## Screening of crystals of space group R-3m for a target minimum optical phonon frequency

The search concerns which of 12 crystals of space group R-3m has a minimum optical phonon frequency of 70.4 cm⁻¹ to within 5.0 cm⁻¹. Candidates are evaluated one by one using PBEsol in the unnamed code. For each candidate, the volume per atom obtained in earlier calculations is summarised in the table below.

<table>
<tr><th>candidate</th><th>volume per atom (Å³)</th></tr>
<tr><td>TaVC2</td><td>9.9</td></tr>
<tr><td>Hf2AlN</td><td>15.5</td></tr>
<tr><td>InCu2N</td><td>13.2</td></tr>
<tr><td>Mg2Ni3B</td><td>11.4</td></tr>
<tr><td>K5CuSb2</td><td>34.9</td></tr>
<tr><td>PbSnS2</td><td>24.7</td></tr>
<tr><td>Ni3Sn2P2</td><td>15.1</td></tr>
<tr><td>ZnPbS2</td><td>20.3</td></tr>
<tr><td>Ca2AuBrO2</td><td>19.4</td></tr>
<tr><td>Zr2SiC</td><td>15.8</td></tr>
<tr><td>Y4InN5</td><td>13.9</td></tr>
<tr><td>Nb2SiC</td><td>13.9</td></tr>
</table>

Candidates are selected on the basis that, for crystals of space group R-3m, earlier results mostly link a larger volume per atom with a lower minimum optical phonon frequency.

A value of 36.9 cm⁻¹ is obtained for K5CuSb2, the first candidate. As the result is too low, PbSnS2 is calculated next, its volume per atom of 24.7 Å³ being smaller. It yields 47.8 cm⁻¹. The result lies below the target, and the next candidate is therefore Ca2AuBrO2, whose volume per atom is smaller at 19.4 Å³. A value of 70.5 cm⁻¹ is obtained. With this value, the target of 70.4 cm⁻¹ is reached, and this crystal was taken as the answer after three runs.